# Solving for the biaxial strain in the (0001) plane at which VAl3O6 (R3) reaches a target in-plane stress

The question is at which biaxial strain in the (0001) plane the in-plane stress of VAl3O6 (R3) reaches -5.14 GPa. A tolerance of 1.00 GPa is allowed. Calculations with PBE in VASP 6.6.1 answer it. The available settings are -2, -1, +1 and +2 %. No others can be used.

A run at -2 % comes first. It returns -10.29 GPa. The value so far is too low. We know that more stretching needs more tensile stress. The next setting is therefore -1 %. It gives -5.00 GPa. The target of -5.14 GPa is met within the tolerance. The search stops here. For exactly -5.14 GPa, interpolation gives a setting of about -1.03 %.